We want to find the biaxial strain in the (0001) plane at which ZnHgSeS (P3m1) attains a mean nearest-neighbour distance of 2.4593 Å, to within 0.0020 Å. This is done with a series of calculations using PBE in VASP. A run is possible at each of -4.5, -3, -1.5 and 0 %, and these are the only settings we can use.

Starting at 0 %, we obtain 2.4840 Å. The result up to this point is too high. It is known that stretching a crystal usually moves its atoms apart, so the setting has to be shifted accordingly, and with -1.5 % the calculation gives 2.4717 Å.

A straight line through the last two runs reaches the target at about -3.0 %. The nearest available setting is -3 %, and there the result is 2.4590 Å. This meets the target of 2.4593 Å within the tolerance, and so the search is finished.